We search 10 films with (11-20) faces that contain antimony for an ionisation energy of 4.81 eV, within 0.02 eV, calculating one candidate at a time with PBEsol in the unnamed plane-wave code. The mean nearest-neighbour distance of each candidate, known from earlier calculations, is listed below.

| candidate | crystal structure | film | mean nearest-neighbour distance (Å) |
|---|---|---|---|
| GaSb(11-20) | wurtzite | 8.6 Å | 2.623 |
| Al3In2Sb5(11-20) | R3m | 6.7 Å | 2.692 |
| GaIn4Sb5(11-20) | R3m | 9.1 Å | 2.762 |
| Al2Ga3SbP4(11-20) | R3m | 7.9 Å | 2.366 |
| Ga2BSbAs2(11-20) | P3m1 | 7.8 Å | 2.265 |
| GaCdSbSe(11-20) | R3m | 19.4 Å | 2.541 |
| AlInSbAs(11-20) | P3m1 | 8.6 Å | 2.538 |
| GaIn2Sb3(11-20) | P3m1 | 9.0 Å | 2.727 |
| Li4CuAuSb2(11-20) | R3m | 9.0 Å | 2.619 |
| Al4GaSb5(11-20) | R3m | 4.3 Å | 2.613 |

Since earlier results for films with (11-20) faces that contain antimony mostly pair a larger mean nearest-neighbour distance with a lower ionisation energy, the candidates are chosen accordingly.

1. Starting with GaCdSbSe(11-20), the result is 4.89 eV.
2. This is too high, so a crystal with a larger mean nearest-neighbour distance is next: Al4GaSb5(11-20), with a mean nearest-neighbour distance of 2.613 Å. It gives 5.09 eV.
3. The result for Al4GaSb5(11-20) moved away from the target, against the rule of thumb, so the mean nearest-neighbour distance is not all that counts. The search continues. Being above the target, this calls for a larger mean nearest-neighbour distance. Al3In2Sb5(11-20), at 2.692 Å, gives 4.82 eV.

The crystal matches the target value 4.81 eV within the tolerance, which ends the search.